**Setting the mean nearest-neighbour distance of Ba2SrCaTi4O12 (I4/mmm) through the choice of biaxial strain in the (110) plane**

Question: at which biaxial strain in the (110) plane does the mean nearest-neighbour distance of Ba2SrCaTi4O12 (I4/mmm) reach 2.10 Å, within 0.01 Å? We answer it with calculations using PET-OMAD-S in UPET. The available settings are -3, -2, -1 and 0 %. There are no runs at any other setting.

The first calculation, at 0 %, yields 2.12 Å.

Current value: too high. The physics says that stretching a crystal usually moves its atoms apart, so the next setting is -1 %, and it yields 2.10 Å.

Inside the tolerance. The search finishes after two runs.